This experiment searches 11 sheets that contain tellurium for an interlayer binding energy of 0.43 J/m², with a tolerance of 0.01 J/m². The interlayer binding energy of each candidate is obtained separately with rev-vdW-DF2 in VASP.

Earlier calculations give the following values of layer spacing for the candidates.

| candidate | form | layer spacing (Å) |
|---|---|---|
| GeSb2Te3S | turned 180°, Te over Sb | 13.75 |
| WTeSe | turned 180°, Te over a hollow | 6.94 |
| GeBi2Te4 | parallel, Te over Te | 15.22 |
| NbTeSe | parallel, Se over Nb | 6.61 |
| GeBi2Te3Se | turned 180°, Te over Bi | 14.04 |
| Ga2TeSe | turned 180°, Se over Ga | 8.27 |
| Cr2TeSe2 | parallel, Te over a deeper Se | 9.19 |
| MoTeSe | turned 180°, Te over a hollow | 6.88 |
| CoTe2 | turned 180°, Te over Te | 6.01 |
| GeSb2Te4 | parallel, Te over Te | 15.03 |
| PtTe | parallel, Te over Te | 7.53 |

Among sheets that contain tellurium, earlier calculations indicate that a larger layer spacing usually goes with a lower interlayer binding energy, and the search is guided accordingly.

The first candidate is GeBi2Te3Se, and its interlayer binding energy comes out at 0.33 J/m². The result falls short of the target. The next candidate therefore has a smaller layer spacing: Cr2TeSe2 (9.19 Å), which gives 0.38 J/m². Too low. Moving to a smaller layer spacing, the search takes MoTeSe, whose layer spacing is 6.88 Å, and obtains 0.33 J/m². For MoTeSe the value moved in the wrong direction. The layer spacing is thus not the only factor, and further candidates are calculated. Since the value lies below the target, CoTe2 is chosen for its smaller layer spacing of 6.01 Å. Its result is 0.43 J/m². This crystal meets the target of 0.43 J/m², which concludes the search after four runs.